Which biaxial strain in the (010) plane gives BaGa2As2 (P2_1/c) the mean nearest-neighbour distance we want

What biaxial strain in the (010) plane puts the mean nearest-neighbour distance of BaGa2As2 (P2_1/c) at 2.613 Å? Within 0.003 Å is good enough. We try settings one by one with PET-OMAD-S in UPET. The choices are -4.5, -3, -1.5 and 0 %. Those are the only settings we can run.

Let's begin at 0 %. We get 2.647 Å. So far the value is too high. We know that stretching a crystal usually moves its atoms apart. So the next setting is -1.5 %. It gives 2.630 Å.

A linear estimate from the last two runs says about -3.0 %. Closest available is -3 %. It gives 2.612 Å. Close enough to 2.613 Å. We can stop.